At which thickness of a film with (10-10) faces does the minimum direct gap of CdSe (wurtzite) reach 0.88 eV, within 0.04 eV? Calculations with LDA in GPAW answer this. The geometry of each crystal comes from an earlier relaxation with PBE, which is a different method from the one used here. Calculations are available only at the following settings: 3.8, 7.6, 11.4 and 15.2 Å.

The first run, at 11.4 Å, gives 1.02 eV.

The value is too high. Since one run alone does not show which way to go, we make a second at 15.2 Å, which gives 0.87 eV. That is within the tolerance, and the search stops here.